### A search of crystals of space group F-43m for a prescribed formation energy

This section searches 11 crystals of space group F-43m for a formation energy of -0.182 eV/atom within 0.030 eV/atom, calculating one candidate at a time with PBEsol in the unnamed plane-wave code. The following table lists the candidates together with the mean atomic mass of each, already known.

```
candidate  mean atomic mass (u)
NbNiWMo                  107.85
TiAl2Ru                   50.73
MnCoPtGe                  95.40
LiZr4CuS8                 49.42
Ga2SbP                    73.05
LiAgAuSn                 107.62
TiAlCuIr                  82.65
MnCoIrSi                  83.54
Cu4AuSn                   94.98
LiMgAuSn                  86.73
NiCu2Pt                   95.22
```

In earlier results for crystals of space group F-43m, the mean atomic mass and the formation energy mostly rise together, a higher mean atomic mass corresponding to a higher formation energy. This trend directs the search.

The first candidate is LiMgAuSn, whose formation energy comes out as -0.449 eV/atom. Since the value is too low, the search moves to a higher mean atomic mass and takes MnCoPtGe (95.40 u), which yields -0.172 eV/atom. This crystal is therefore the one sought, and the search ends.